## Selection from crystals of four elements by band gap

We search 15 crystals of four elements for one with a band gap of 1.266 eV to within 0.100 eV, computing each candidate in turn with r2SCAN+rVV10 in the unnamed code.

The table lists the formation energy for every candidate, taken from previous calculations.

| candidate | formation energy (eV/atom) |
|---|---|
| HgSnPb4Se6 (P-3m1) | −0.54 |
| Cu2GeSe2S (Cmc2_1) | −0.32 |
| Ba2LaTaO6 (Fm-3m) | −3.41 |
| SrCaSn2O6 (I-42m) | −2.54 |
| Zr3Si4Ge4C3 (R3m) | 0.16 |
| GaTlSeS (P-6m2) | −0.45 |
| HfNbRu2N4 (P3m1) | −0.51 |
| YSc4GaN6 (Cmmm) | −1.80 |
| Al4Si4Te3S (Pm) | −0.39 |
| KHf2BiO6 (I-42m) | −2.90 |
| ZnSiPbSe4 (I-4) | −0.50 |
| GeBiSb3S7 (P3m1) | −0.33 |
| ZrTiPb2O6 (P4/mmm) | −2.64 |
| MgHfGe2O5 (P3m1) | −2.08 |
| MgZn3Cd2O6 (R3) | −1.69 |

For crystals of four elements, a smaller band gap has mostly been found together with a higher formation energy, and the selection relies on this.

For YSc4GaN6, the first candidate, the band gap comes out as 0.577 eV. This is too low, so a crystal with a lower formation energy follows: SrCaSn2O6, with −2.54 eV/atom. It gives 2.894 eV. A linear estimate from the last two results places the target near a formation energy of −2.02 eV/atom. The closest remaining candidate, MgHfGe2O5 at −2.08 eV/atom, yields 1.276 eV. The search concludes with this crystal, which matches the target.